On the biaxial strain in the (001) plane required for a given in-plane stress of K2Se (antifluorite)

The aim was an in-plane stress of 0.539 GPa for K2Se (antifluorite), to within 0.050 GPa, by adjusting the biaxial strain in the (001) plane. The calculations used r2SCAN+D4 in VASP. The available settings are limited to -1.6, -0.8, +0.8 and +1.6 %, so the answer has to be taken from among these.

At −0.8 %, the calculation gives −0.272 GPa. At this point the result is too low. It is known that more stretching needs more tensile stress, so the search moves to +0.8 %. This gives 0.266 GPa. Drawing a straight line through the two most recent points puts the target near +1.61 %, so the next run is at +1.6 %, the closest setting available, and it yields 0.524 GPa. The result is within the tolerance, which ends the search after three runs.